Locating the share of Sr replaced by La at which Sr2Bi (I4/mmm) attains a required lattice parameter a

At which share of Sr replaced by La does the lattice parameter a of Sr2Bi (I4/mmm) come to 4.9480 Å within 0.0200 Å? This was determined from a series of PBEsol calculations performed with VASP. Runs are available at 0, 25, 50, 75 and 100 % and at no other settings.

The first run, at 0 %, gives 5.0391 Å. Since the first run was made at an extreme setting and the value obtained was too high, the remaining settings all lie on one side. Of these, 25 % is the next, and it gives 4.9615 Å. With the target of 4.9480 Å now matched within the tolerance, the search ends after two runs.